Calculations with LDA (VWN) in FLEUR were made for one candidate after another, to find among 17 crystals that contain lead one with a minimum direct gap of 1.280 eV within 0.200 eV. Structural relaxation had been carried out earlier with a different method, PBE.

The table below gave the known mean atomic mass of each candidate.

| candidate | mean atomic mass (u) |
|---|---|
| Ba3PbF8 (Pm-3m) | 64.3 |
| HfPbS3 (Pnma) | 96.4 |
| ZrTiPb2O6 (Imm2) | 64.9 |
| BaTi2PbO6 (P4/mmm) | 53.6 |
| PbBiSbO6 (P312) | 70.4 |
| Pb5Te4S (I4/mmm) | 157.8 |
| Pb3TeSe2 (Immm) | 151.2 |
| ZrSnPb2O6 (P4/mmm) | 72.0 |
| CaTi2PbO6 (P4/mmm) | 43.9 |
| ZnPbS2 (P3m1) | 84.2 |
| TiSnPb2O6 (Imm2) | 67.7 |
| Ba2PbO4 (I4/mmm) | 78.0 |
| HfTiPb2O6 (Imm2) | 73.7 |
| Mg3PbF8 (Pm-3m) | 36.0 |
| PbZrO3 (cubic perovskite) | 69.3 |
| SnPbTe2 (R-3m) | 145.3 |
| Cd2Pb2Se3S (Pm) | 113.5 |

In earlier results for crystals that contain lead, those with a higher mean atomic mass had mostly shown a smaller minimum direct gap. The candidates were selected on this basis. The first candidate, Pb3TeSe2, gave a minimum direct gap of 0.339 eV. The value lay below the target. SnPbTe2, with a lower mean atomic mass of 145.3 u, was calculated next and gave 0.383 eV. The result fell short of the target, and Cd2Pb2Se3S, whose mean atomic mass was 113.5 u, was chosen for its lower mean atomic mass. It gave 0.474 eV. This was too low, so a crystal with a lower mean atomic mass came next: ZnPbS2, with 84.2 u. It gave 1.534 eV. A straight line through the last two results put the target at a mean atomic mass of about 91.2 u. Of the remaining candidates, HfPbS3 (96.4 u) came nearest and gave 1.332 eV. This was the crystal that had been looked for, and the search ended.